Which of 12 crystals that contain scandium has a maximum zone-centre phonon frequency without LO shift of 613.9 cm⁻¹, within 20.0 cm⁻¹? I worked through them one at a time with PBEsol calculations in VASP.

For each candidate, the mean nearest-neighbour distance is known from earlier calculations and is shown below.

```
candidate   structure  mean nearest-neighbour distance (Å)
LaSc2S4Cl      P4/mmm                                 2.53
YSc3InN5         I4mm                                 2.24
La2ScAlO6        I4/m                                 2.03
YScH6O6           P-6                                 1.17
Sc3In2N5         Immm                                 2.25
ScAlO3           R-3c                                 1.91
Sc3Ga2InN6       P3m1                                 2.02
ScGa2Ni2       I4/mmm                                 2.45
RbMg4ScAs4       P2/m                                 2.69
YScIn2N4         P4mm                                 2.26
Mg2Sc6C         Fm-3m                                 2.46
ScZn        CsCl type                                 2.86
```

For crystals that contain scandium, earlier results show that those with a larger mean nearest-neighbour distance mostly have a lower maximum zone-centre phonon frequency without LO shift, so I used that to guide the choice. The first candidate is Sc3Ga2InN6, and its maximum zone-centre phonon frequency without LO shift comes out as 656.6 cm⁻¹. Since the value is too high, the next choice is La2ScAlO6, whose mean nearest-neighbour distance is larger at 2.03 Å. The result is 736.7 cm⁻¹. That result for La2ScAlO6 goes against the trend, so the mean nearest-neighbour distance alone doesn't decide it. I continued from this point. With the value too high, the next candidate is YSc3InN5, with a larger mean nearest-neighbour distance (2.24 Å). It yields 642.5 cm⁻¹. A straight line through the last two results puts the target at a mean nearest-neighbour distance of about 2.30 Å. Of the candidates left, YScIn2N4 comes nearest with 2.26 Å, and it gives 605.1 cm⁻¹. This crystal is the one I was searching for.